The band gap of InBi3S6 (R3m) as a function of the pressure

Which pressure brings the band gap of InBi3S6 (R3m) to 1.09 eV, within 0.01 eV, was established by successive r2SCAN+D3(BJ) calculations with VASP. Calculations are available only at 0, 0.5, 1 and 1.5 GPa, so the search is confined to these settings.

Starting at 0 GPa, the calculation gives 1.19 eV.

With the first run placed at one end of the range of settings and its result too high, the remaining candidates all lay on one side, and the following run, at 0.5 GPa, gave 1.13 eV.

Drawing a straight line through the last two points suggests a setting of about 0.83 GPa. The calculation at 1 GPa, the nearest possible value, gives 1.09 eV.

That result falls within the tolerance, which brought the search to an end.